We look for the pressure at which Sr3HfTi2O9 (P4/mmm) has a mean nearest-neighbour distance of 2.1057 Å. A deviation of up to 0.0030 Å is accepted. Each run is a PBE calculation with the unnamed plane-wave code. Runs can be done at 0, 4, 8, 12 and 16 GPa and nowhere else. Any answer has to come from one of these settings.

At 0 GPa, the first calculation gives 2.1408 Å. So far the result is too high. From physics, pressure usually brings the atoms closer together. The next setting is chosen on the side this points to. 8 GPa gives 2.1115 Å. We moved in the right direction but fell short. So we go on to 12 GPa. The result is 2.0986 Å. No setting reaches the target of 2.1057 Å. The results for 8 GPa and 12 GPa lie on either side of it. Neither is within the tolerance. The closest is 8 GPa, with 2.1115 Å. A straight line between the two results reaches the target at about 9.8 GPa.